## Search among lutetium-doped crystals for a given change in volume per atom

This memo covers a search through 13 lutetium-doped crystals for a change in volume per atom of 6.4 %, with a tolerance of 0.1 %. I run PBEsol calculations in the unnamed plane-wave code on one candidate at a time.

The table below lists the distance to the site's neighbours of each candidate from earlier calculations.

\begin{tabular}{lrrr}
\hline
candidate & crystal structure & defect & mean distance to neighbours (Å) \\
\hline
BaLa2MnS5 & I4/mcm & Lu-doped, cell of 36 atoms & 2.8761 \\
YTaO4 & C2/c & Lu-doped, cell of 24 atoms & 2.3200 \\
ThBiSe & P4/nmm & Lu-doped, cell of 24 atoms & 3.1648 \\
La2O3 & Ia-3 & Lu-doped, cell of 40 atoms & 2.2734 \\
La2Mg17 & R-3m & Lu-doped, cell of 38 atoms & 3.7248 \\
WO3 & P4/ncc & Lu-doped, cell of 32 atoms & 2.1021 \\
HfNb3O6 & R-3 & Lu-doped, cell of 40 atoms & 2.1769 \\
Ru & hcp & Lu-doped, cell of 36 atoms & 2.7466 \\
LaInPd2 & P6\_3/mmc & Lu-doped, cell of 32 atoms & 2.9975 \\
Sr2GeS4 & P2\_1/m & Lu-doped, cell of 28 atoms & 2.8429 \\
HfN & rock salt & Lu-doped, cell of 54 atoms & 2.2890 \\
CaMgZn4As4 & P2/m & Lu-doped, cell of 40 atoms & 2.8733 \\
LaY3O6 & P3m1 & Lu-doped, cell of 40 atoms & 2.1691 \\
\hline
\end{tabular}

Earlier results for lutetium-doped crystals show that those with a larger distance to the site's neighbours mostly have a smaller change in volume per atom. This relation guides the choice among the candidates. The first calculation, for Lu-doped La2O3, gives a change in volume per atom of -1.6 %. That is too low, so the next candidate should have a smaller distance to the site's neighbours. I chose Lu-doped LaY3O6, whose distance to the site's neighbours is 2.1691 Å. It gives -0.3 %. Since the result is below the target, I picked a crystal with a smaller distance to the site's neighbours: Lu-doped WO3, at 2.1021 Å. It gives 6.5 %. That matches the target of 6.4 %, and the search ends after three runs.